We want to find, among 10 crystals that contain selenium, one with a Fermi velocity of 5.8 ×10⁵ m/s, give or take 0.1 ×10⁵ m/s. I calculate the Fermi velocity with r2SCAN+rVV10 in VASP for one candidate after the other. The relaxation of the structures was done separately, with rev-vdW-DF2, before these calculations.

For every candidate the mean atomic mass is already available, as shown in the following table.

```
candidate  structure  mean atomic mass (u)
FeCuTeSe        Pmm2                 81.49
FeSe       NiAs type                 67.41
MnFeTeSe        Pmm2                 79.34
TiSe2      CdI2 type                 68.60
ZnCdSe2         P4mm                 83.93
FeNiTeSe        Pmm2                 80.28
HgSe            Cmcm                139.78
WSe3       ReO3 type                105.19
WSeS            P3m1                 98.29
MoTeSe          P3m1                100.84
```

What helps here is that, for crystals that contain selenium, earlier results show a higher mean atomic mass mostly going with a higher Fermi velocity. I picked candidates on that basis. The first candidate was MoTeSe, with a Fermi velocity of 3.0 ×10⁵ m/s. That is too low, so the next candidate has a higher mean atomic mass: HgSe, with 139.78 u. It gave 5.7 ×10⁵ m/s. That matches the target of 5.8 ×10⁵ m/s within the tolerance, so this is the crystal I was looking for. It took two runs to find it.